This search determines the biaxial strain in the (010) plane that brings the volume per atom of Fe3Co2 (C2/m) to 11.36 Å³, within 0.01 Å³. Calculations use EAM and are performed in LAMMPS 22 Jul 2025. Runs are available only at the following settings: -1, 0, +1 and +2 %.

At 0 %, the calculated value is 11.42 Å³.

The current result is too high. It is known that stretching a crystal usually gives it more volume. Accordingly, -1 % is chosen next. Result: 11.36 Å³. This is within the tolerance, and the search ends.